Here, r2SCAN calculations in the unnamed code locate the biaxial strain in the (001) plane that gives Pb3Se2S (Immm) a mean nearest-neighbour distance of 3.064 Å to within 0.002 Å. Runs are possible at 0, +1.2, +2.4 and +3.6 % only.

At 0 %, the first calculation gives 3.028 Å.
The current value is too low. It is known that stretching a crystal usually moves its atoms apart. This points the search to +2.4 %, and the run there gives 3.051 Å.
By a linear estimate from the last two runs, the target lies at about +3.8 %. At the nearest setting, +3.6 %, the result is 3.063 Å.
The value falls within the tolerance of the target, which ends the search.

The following table gives all runs in the order in which they were made.

```
strain (%)  mean nearest-neighbour distance (Å)
0                                         3.028
2.4                                       3.051
3.6                                       3.063
```